This section searches for the strain along [0001] under uniaxial stress at which Si5SnC6 (R3) has a volume per atom of 11.569 Å³, within 0.010 Å³. The runs use GFN1-xTB in tblite. The data set covers -3, -2, -1 and 0 % and no intermediate settings.

First, at -1 %: 11.498 Å³. It is known that stretching a crystal usually gives it more volume. With the current value too low, the next setting is 0 %, and it gives 11.575 Å³. With the target of 11.569 Å³ met within the tolerance, the search ends.